Among 11 crystals of space group R-3m that contain palladium, which one has a mean nearest-neighbour distance of 2.870 Å, within 0.040 Å? We calculate the mean nearest-neighbour distance one candidate at a time with PBE in the unnamed plane-wave code. The table below gives the mean atomic mass, which we already have for each candidate.

```
candidate   mean atomic mass (u)
Li2Pd3SO8                  35.23
InAgAuPd                  131.52
Li2Pd3SeO8                 38.58
CuPdGe4                    76.75
Li2Pd3SN8                  34.09
CoPdO2                     49.34
AgAuPdSn                  132.49
Li2Pd3TeO8                 42.05
Co5Pd2                     72.50
TiZn2AuPd4                100.16
ZrZn2AuPd4                105.58
```

What guides the choice is a trend in earlier results for crystals of space group R-3m that contain palladium: where the mean atomic mass is higher, the mean nearest-neighbour distance is mostly larger too. The first calculation is for CuPdGe4, and the result is 2.571 Å. We're below the target, so we pick ZrZn2AuPd4, whose mean atomic mass of 105.58 u is higher. That gives 2.717 Å. Since that is too low, InAgAuPd, with a higher mean atomic mass of 131.52 u, is next. Result: 2.850 Å. So this is the crystal we were looking for.